The aim was to identify, among 14 niobium vacancies in crystals that contain nitrogen, a crystal whose defect formation energy equals 4.47 eV to within 0.20 eV. Calculations at the SevenNet-l3i5 level were run with SevenNet 0.13.0 for one candidate at a time. The table below gives the outward shift of the neighbours of each candidate, as obtained in earlier calculations.

| candidate | crystal structure | defect | mean outward shift of neighbours (Å) |
|---|---|---|---|
| NbVCN | P3m1 | Nb vacancy, −1.5% biaxial strain in the (0001) plane, cell of 35 atoms | 0.0 |
| TaNb5N6 | Pmm2 | Nb vacancy (site 1 of 3), cell of 23 atoms | 0.1 |
| TiNb3N4 | P-6m2 | Nb vacancy (site 2 of 2), cell of 31 atoms | 0.1 |
| Hf4Nb2C3N3 | Pm | Nb vacancy (next to 4 C and 2 N), cell of 23 atoms | 0.1 |
| NbAlN2 | R-3m | Nb vacancy, cell of 27 atoms | 0.0 |
| TaNb2N3 | P-6m2 | Nb vacancy, +1.5% biaxial strain in the (0001) plane, cell of 23 atoms | 0.1 |
| NbMoN2 | P-6m2 | Nb vacancy, cell of 35 atoms | 0.1 |
| TaNbN2 | Imm2 | Nb vacancy, cell of 31 atoms | 0.1 |
| NbN | NiAs type | Nb vacancy, cell of 35 atoms | 0.0 |
| TaNbCN | P-6 | Nb vacancy (3-fold site), cell of 35 atoms | 0.2 |
| Ta2NbCN2 | Pm | Nb vacancy, cell of 35 atoms | 0.1 |
| Ti2NbCN2 | Amm2 | Nb vacancy (next to 2 C and 4 N), cell of 23 atoms | 0.0 |
| Ti2NbN3 | I4/mmm | Nb vacancy, cell of 29 atoms | 0.0 |
| Nb4CN3 | Cm | Nb vacancy (next to 1 C and 5 N), cell of 23 atoms | 0.1 |

Earlier results for niobium vacancies in crystals that contain nitrogen show that those with a larger outward shift of the neighbours mostly have a higher defect formation energy. This is used to guide the choice of candidates.

For the Nb vacancy in TiNb3N4, calculated first, the result was 3.52 eV. Since the last result was too low, a candidate with a larger outward shift of the neighbours was taken. For the Nb vacancy in TaNbCN (0.2 Å), 4.29 eV was obtained. This crystal meets the tolerance and is recorded as the result of the search, which required two runs.